Problem: at which share of Ge replaced by Si does the lattice parameter c of Ge2N2O (Imm2) reach 4.78 Å, to within 0.01 Å? We answer this with PBE calculations in CP2K. Keep in mind that calculations are available only at 0, 25, 50, 75 and 100 %, so the answer has to be one of these settings.

A first run at 100 % gives 4.72 Å. A value that is too low at an extreme setting leaves only one direction open. Accordingly, 75 % was examined next, and it gave 4.75 Å. From the last two runs, a linear estimate gives roughly 50 %. The closest available choice is 50 %, where we find 4.78 Å. This meets the target of 4.78 Å within the tolerance, so no further runs are needed.